At which share of Bi replaced by Sb does the volume per atom of Li2AgBi (F-43m) reach 18.0 Å³, within 0.1 Å³? We answer this with r2SCAN calculations in VASP 6.6.1. Calculations are available only at 0, 25, 50 and 100 %.

We begin at 0 % and obtain 19.5 Å³. The first run, at an extreme setting, gave a value too high, so only settings on one side remain. 25 % is next and gives 19.1 Å³. A straight line through the last two runs reaches the target at about 94 %. The nearest available setting, 100 %, gives 18.0 Å³. This is within tolerance, and the search ends.